Among 8 crystals that contain nitrogen, one is sought whose effective electron mass equals 0.4 mₑ within 0.1 mₑ. The candidates are calculated one after the other with PBEsol in CP2K 2026.2.

Earlier calculations provide the minimum direct gap for every candidate, as shown below.

<table>
<tr><th>candidate</th><th>structure</th><th>minimum direct gap (eV)</th></tr>
<tr><td>AlGaIn2N4</td><td>Cm</td><td>0.510</td></tr>
<tr><td>ZrSiN2F2</td><td>Fdd2</td><td>3.079</td></tr>
<tr><td>GaInN2</td><td>R-3m</td><td>0.423</td></tr>
<tr><td>Si4GeSnN8</td><td>Pm</td><td>3.027</td></tr>
<tr><td>NbNO5</td><td>P4/nmm</td><td>2.057</td></tr>
<tr><td>TaSN</td><td>C2/m</td><td>1.150</td></tr>
<tr><td>InAlN2</td><td>C2</td><td>0.971</td></tr>
<tr><td>InB3N4</td><td>P-43m</td><td>3.333</td></tr>
</table>

Earlier results for crystals that contain nitrogen show that those with a larger minimum direct gap mostly have a larger effective electron mass. This guides the choice of candidates.

The first candidate is InB3N4, whose effective electron mass comes out as 0.9 mₑ. Since the value is too high, a candidate with a smaller minimum direct gap is chosen, namely TaSN (1.150 eV). The calculation gives 0.9 mₑ. The value is too high. Taking GaInN2 next, whose minimum direct gap is 0.423 eV and thus smaller, gives 0.3 mₑ. The result matches the target of 0.4 mₑ within the tolerance, so this crystal is the one looked for, found after three runs.